The task is to find the biaxial strain in the (001) plane that brings the volume per atom of GaAlSb2 (P-4m2) to 27.928 Å³ within 0.040 Å³. I use PET-OMAD-S in UPET 0.3.1 for each run. The settings available to me are -3, -2, -1 and 0 %, and nothing in between.

Starting at 0 %, I get 28.828 Å³. So far the value is too high. From physics, stretching a crystal usually gives it more volume. I therefore continue with -1 %, and the result is 28.534 Å³. The straight line through the last two runs crosses the target at about -3.1 %. I therefore calculate at -3 %, the nearest setting, which yields 27.943 Å³. I am now within the tolerance of the target and stop after three runs.